At which biaxial strain in the (0001) plane does the in-plane stress of Al2In3Sb3As2 (R3m) reach 1.5 GPa, within 0.2 GPa? We answer this with calculations using PBE in VASP 6.6.1. For this question, the set of allowed settings is fixed: -2, -1, +1 and +2 %.

We start at -1 %. The result is -1.0 GPa.

The next run uses +1 % and gives 0.9 GPa. This choice follows from two facts: the value so far is too low, and more stretching needs more tensile stress.

A linear estimate from the last two runs puts the target near +1.6 %. We use the closest available setting, +2 %. It gives 1.8 GPa.

Settings +1 % and +2 % bracket the target of 1.5 GPa, yet both results lie outside the tolerance, and no setting exists between them. The best available result is therefore 1.8 GPa, obtained with +2 %. Drawing a straight line between the two results gives about +1.7 % as the point where the target would be reached.